## Setting the maximum zone-centre vibration frequency of CdS (rock salt) by adjusting the share of Cd replaced by Mg

This page records a search for the share of Cd replaced by Mg at which the maximum zone-centre vibration frequency of CdS (rock salt) comes to 250 cm⁻¹, with a tolerance of 3 cm⁻¹. All runs use PBE in VASP. The runs are restricted to 0, 25, 50, 75 and 100 %. No other settings can be used.

We start at 0 %, which gives 236 cm⁻¹. With the first run at the end of the available range and its result too low, the search can only move one way. Next is 50 %, which gives 263 cm⁻¹.

The linear estimate based on the last two results is about 26 %, so the next run is at 25 %, the nearest available setting. It gives 248 cm⁻¹. That is within the tolerance, and the search is complete.